Matching a target minimum direct gap among crystals of space group P4mm

The question is which of the 9 crystals of space group P4mm reaches a minimum direct gap of 2.6 eV within 0.1 eV. Each candidate gets its own calculation with PBE+D3(BJ) in GPAW. The candidates and their formation energies from earlier calculations are listed in the table.

| candidate | formation energy (eV/atom) |
|---|---|
| MgSnO2 | −1.78 |
| Sr2SnPbF8 | −3.08 |
| SrZrI2O2 | −2.56 |
| Mg2CdSn3O6 | −1.51 |
| MgZrO3 | −2.83 |
| MgSn5O6 | −1.49 |
| MgCdSnO3 | −1.47 |
| MgTiO3 | −2.75 |
| CdPbO2 | −0.92 |

Earlier results for crystals of space group P4mm show that a higher formation energy mostly goes with a smaller minimum direct gap. This guides the choice among the candidates.

The first calculation, for SrZrI2O2, gives 2.1 eV. That is too low. The next candidate has a lower formation energy. It is Sr2SnPbF8, at −3.08 eV/atom, and it gives 3.4 eV. Joining the last two results with a straight line gives a target formation energy of about −2.76 eV/atom. Next is MgTiO3, the closest left at −2.75 eV/atom. It gives 3.2 eV. The expected range for the formation energy is −2.75 eV/atom to −2.56 eV/atom. It follows from the results so far and the rule that guided the search. No untried candidate lies inside it. The closest result was SrZrI2O2's, at 2.1 eV. The search ends here.